Here I determine the thickness of a film with (010) faces at which MgZnO2 (Pmc2_1) reaches a minimum direct gap of 1.825 eV, within 0.010 eV, by calculation with optB88-vdW in SIESTA. The structures used here had already been relaxed with r2SCAN. For the calculations, I am limited to 5.6, 11.2, 16.8 and 22.4 Å.

A first run at 5.6 Å yields 2.241 eV.
Starting from the extreme setting gave a value that is too high, so I move inward to 16.8 Å. The result is 1.844 eV.
Still not far enough. I move on to 22.4 Å and obtain 1.818 eV.
With this I have met the target of 1.825 eV after three runs.